### Finding the thickness of a hydrogen-capped film with (10-10) faces that gives SiC (wurtzite) a chosen minimum direct gap

The target is a minimum direct gap of 4.23 eV for SiC (wurtzite). A deviation of up to 0.03 eV is acceptable. We change the thickness of a hydrogen-capped film with (10-10) faces and calculate with HSE06@PBE in GPAW. Before these calculations, the structures were relaxed. The method used for that step was PBEsol. Only the following settings can be chosen for a run: 5.3, 8, 10.7 and 13.3 Å.

The first run is at 5.3 Å. It gives 4.59 eV. The first run sat at one end of the range of settings, and its result came out too high. That leaves settings on one side only. The next run, at 10.7 Å, gives 4.07 eV.

Runs at 5.3 Å and 10.7 Å enclose the target. The next setting, 8 Å, sits between them. It yields 4.23 eV. This value lies within the tolerance. The search ends after three runs.